Picking a crystal by its substitution energy from germanium-doped crystals

Here the search runs over crystals, not settings: 15 germanium-doped crystals, each calculated in turn with PBEsol in VASP, until one has a substitution energy of 1.169 eV within 0.200 eV.

From earlier calculations we already know the distance to the site's neighbours for each candidate:

```
candidate,crystal structure,defect,mean distance to neighbours (Å)
Ti2AlN,P6_3/mmc,"Ge-doped, cell of 32 atoms",2.8703
HfPdSi,Pnma,"Ge-doped, cell of 24 atoms",2.6672
Al2Ni,CdI2 type,"Ge-doped, cell of 27 atoms",2.4472
Si3Sn,R3m,"Ge-doped, cell of 28 atoms",2.5163
HfPN3,Amm2,"Ge-doped, cell of 30 atoms",1.8722
Ga3As2P,Cm,"Ge-doped, cell of 24 atoms",2.4233
AlBSb2,R3m,"Ge-doped, cell of 28 atoms",2.7486
Al4GaP5,I-4,"Ge-doped, cell of 30 atoms",2.4352
ScAlO3,R3c,"Ge-doped, cell of 40 atoms",2.0496
SiO2,P4_2/mnm,"Ge-doped, cell of 24 atoms",1.8612
Ta2O5,Cmmm,"Ge-doped, +0.8% biaxial strain in the (001) plane, cell of 42 atoms",1.9468
GaP,R-3m,"Ge-doped, +0.75% biaxial strain in the (0001) plane, cell of 28 atoms",2.3970
MgAl2S4,Pnma,"Ge-doped, cell of 28 atoms",2.3633
NiSi,Pmmn,"Ge-doped, cell of 32 atoms",2.4053
TiMo3C2N2,P-3m1,"Ge-doped, cell of 32 atoms",2.3460
```

Among germanium-doped crystals, a larger distance to the site's neighbours mostly goes with a lower substitution energy, according to earlier results. This helps us choose.

Candidate one is Ge-doped HfPdSi, and its substitution energy is 0.385 eV.

The result is below the target, so we move to a smaller distance to the site's neighbours. The crystal Ge-doped Si3Sn, at 2.5163 Å, gives −0.129 eV.

This is a step in the wrong direction: Ge-doped Si3Sn breaks the rule of thumb. More than distance to the site's neighbours matters here, and we keep looking. Since the value is too low, the next candidate has a smaller distance to the site's neighbours: Ge-doped MgAl2S4 with 2.3633 Å, giving 2.844 eV.

A linear estimate from the last two results points to a distance to the site's neighbours near 2.4495 Å. The closest remaining candidate is Ge-doped Al2Ni, at 2.4472 Å, which gives 0.256 eV.

The last two results give a linear estimate of about 2.4176 Å for the distance to the site's neighbours. Of the remaining crystals, Ge-doped Ga3As2P, at 2.4233 Å, is nearest, and it gives 1.094 eV.

That is close enough to the target of 1.169 eV, so this crystal is the answer.